### Looking for the right density among crystals of space group P4/mmm

Goal: find, among 11 crystals of space group P4/mmm, a crystal with a density of 5.582 g/cm³, within 0.200 g/cm³. We run PBE in the unnamed plane-wave code on one candidate at a time. What we do know up front is the mean atomic mass of every candidate:

| candidate | mean atomic mass (u) |
|---|---|
| BeSi | 19 |
| Ba2SnC6 | 52 |
| BeCoF4 | 24 |
| Ag2IBr | 106 |
| CsYPt2Se4 | 116 |
| Ca3Cl2 | 38 |
| MgMoH4 | 21 |
| SbSe2 | 93 |
| Mg3Se | 38 |
| Ga2GeO3 | 43 |
| Be3ReH | 43 |

For crystals of space group P4/mmm, a higher mean atomic mass has mostly gone with a higher density in earlier results, so that's a useful guide here.

We begin with Ga2GeO3 and get a density of 3.994 g/cm³. Since the result is below the target, we pick SbSe2 with its higher mean atomic mass of 93 u. That gives 5.663 g/cm³. This crystal fits, and the search ends after two runs.